Finding the strain along [0001] under uniaxial stress that gives TiCrAlC (P3m1) a chosen uniaxial stress

Using PBEsol in Quantum ESPRESSO 7.5, we look for the strain along [0001] under uniaxial stress that brings the uniaxial stress of TiCrAlC (P3m1) to 6.13 GPa, within 0.80 GPa. The runs can only be made at the following settings: -3, -1.5, +1.5 and +3 %.

We start at +1.5 %. This gives 4.04 GPa. We know that more stretching needs more tensile stress. With the current value too low, this points to +3 % as the next setting, which gives 7.87 GPa. Since +1.5 % and +3 % are neighbours and their results bracket 6.13 GPa without either being close enough, no setting satisfies the tolerance. We report +3 % as the closest, with 7.87 GPa, and note that linear interpolation gives about +2.3 % for the target.